The aim is to find which of 11 crystals that contain magnesium has an effective electron mass of 0.32 mₑ, within 0.01 mₑ. The effective electron mass is calculated with PBE+D3(BJ) in CP2K 2026.2, one candidate at a time. The calculations use structures relaxed with PBE. Earlier calculations give the band gap of each candidate, listed below.

| candidate | band gap (eV) |
|---|---|
| Mg3ZnO4 (Pmmm) | 2.7 |
| Mg3CdTe2Se2 (Cmm2) | 1.3 |
| Mg4SiSnO8 (F-43m) | 3.1 |
| SrMg2Sb2 (P-3m1) | 1.0 |
| Ca2MgZn3O6 (R3) | 1.7 |
| Mg6SeS5 (P3m1) | 2.7 |
| Mg2ZnCd3Se5S (P3m1) | 0.9 |
| Li6MgO4 (P6_3mc) | 4.2 |
| Mg2ZnCd4HgTe8 (Imm2) | 0.6 |
| SrMg2P2 (P-3m1) | 1.5 |
| Mg2Zn3CdSe5S (P3m1) | 1.0 |

Earlier results for crystals that contain magnesium show that those with a larger band gap mostly have a larger effective electron mass, which guides the choice. Mg3ZnO4 comes first and gives 0.29 mₑ. The value is below the target. A candidate with a larger band gap, Mg4SiSnO8 at 3.1 eV, gives 0.32 mₑ. This is within tolerance of the target, 0.32 mₑ, so this crystal is the one sought. The search took two runs.